## ReSeS (P6_3mc): locating the pressure that yields a chosen lattice parameter c

The question is at which pressure the lattice parameter c of ReSeS (P6_3mc) reaches 12.4454 Å, within 0.0200 Å. Calculations with PBE+D3(BJ) in VASP are used to answer it. No settings other than 0, 1, 2 and 3 GPa could be computed in this series.

A first calculation was made at 2 GPa. It gave 12.3904 Å. The present result is too low, and because pressure usually shortens the lattice parameters, the appropriate side of the range is clear. The next run, at 1 GPa, returned 12.4958 Å. The target of 12.4454 Å is bracketed by the results for 1 GPa and 2 GPa, which are neighbours among the available settings. Both miss the tolerance, so no setting is accepted. The result for 1 GPa is the closest, at 12.4958 Å. By linear interpolation the target would be reached at about 1.5 GPa.